Matching a set minimum direct gap for MgO (P4_2/mnm) by varying the strain along [001] under uniaxial stress

At which strain along [001] under uniaxial stress does the minimum direct gap of MgO (P4_2/mnm) come to 4.244 eV, within 0.006 eV? Calculations with LAK, run in VASP 6.6.1, are used to find out. Runs can be carried out at -2, -1, 0, +1 and +2 %, and nowhere in between.

The search begins at 0 %, which gives 4.267 eV.

Too high, but with only one point the direction is unclear. A second run at +2 % gives 4.209 eV.

The last two runs, joined by a straight line, reach the target at approximately +0.8 %. The next run is therefore at +1 %, which gives 4.240 eV.

This lies within the tolerance, so the search ends here.